The question was which of 12 crystals of two elements had a density of 10.097 g/cm³, within 0.300 g/cm³. The density was calculated for one candidate at a time with LDA in VASP. The following table lists the known mean atomic mass of each candidate.

\begin{tabular}{lr}
\hline
candidate & mean atomic mass (u) \\
\hline
Al2Cu (P4/mmm) & 39.17 \\
SnS (Cmcm) & 75.38 \\
Ag3O (P-31m) & 84.90 \\
V3Si (Pm-3n) & 45.23 \\
Au2Bi (cubic Laves) & 200.97 \\
Si3N4 (P6\_3/m) & 20.04 \\
CoO (rock salt) & 37.47 \\
Nb3Pd (Cmmm) & 96.28 \\
CaLa (CsCl type) & 89.49 \\
NbRu3 (Cu3Au type) & 99.03 \\
Zn3Ag (Cu3Au type) & 76.00 \\
RuSi (CsCl type) & 64.58 \\
\hline
\end{tabular}

Earlier results for crystals of two elements showed that those with a higher mean atomic mass mostly had a higher density, and this guided the choice of candidates.

The first candidate was RuSi, whose density came out as 8.833 g/cm³.

To bring the value up, the search moved to a higher mean atomic mass: Zn3Ag, with 76.00 u, gave 9.002 g/cm³.

As the result lay below the target, Ag3O was taken next for its higher mean atomic mass of 84.90 u, and it gave 9.928 g/cm³.

This was the crystal that had been sought, and the search ended there.